Target: mean nearest-neighbour distance of Ga5AsP4 (I-4) equal to 2.48 Å, within 0.01 Å. The share of P replaced by Sb needed is found from PET-OMat-S+D3(BJ) calculations in UPET. Only the settings 0, 25, 50, 75 and 100 % are available for calculation.

At 0 %, 2.37 Å is obtained. 25 % was chosen next, because the first run, made at one end of the range, had given a value that was too low and left settings on only one side. It gave 2.40 Å. By a straight line through the two latest results, the target lies at about 92 %. The run at 100 %, nearest to it, gives 2.56 Å. The results at 25 % and 100 % bracket the target. 75 %, between them, gives 2.48 Å. This falls within the tolerance, so no further settings were tried.